**Progress on a search of crystals of 5 elements by band gap**

We are looking for a crystal among 10 crystals of 5 elements whose band gap is 3.426 eV, to within 0.100 eV. Each candidate is calculated with PBEsol in the unnamed plane-wave code, one after the other.

The candidates and their known mean atomic mass are listed in the table.

| candidate | mean atomic mass (u) |
|---|---|
| Cs4ZrHfI8Br4 (C2/m) | 118.68 |
| ZrHfSnPb3O9 (Cm) | 76.93 |
| NaLi2Sc3N3Cl3 (Cm) | 26.68 |
| AlGaNi2Cu2Ru2 (P4mm) | 67.92 |
| AlGa2Cd3Bi3Te3 (Cc) | 126.12 |
| ZnBe2CdTe2Se2 (Cm) | 76.12 |
| Li4Zn2SiGeO8 (Pm) | 24.20 |
| YAlGaInO6 (R3) | 39.64 |
| BaSrZrSnO6 (P4/nmm) | 53.09 |
| In2CuAgTe2Se2 (C2) | 101.77 |

A useful guide comes from earlier results for crystals of 5 elements: where the mean atomic mass is higher, the band gap is mostly smaller.

We started with In2CuAgTe2Se2, which gives 0.000 eV. The target lies higher, so we went to a crystal with a lower mean atomic mass: NaLi2Sc3N3Cl3, at 26.68 u, which gives 3.476 eV. This is within the tolerance, so this crystal is the one sought.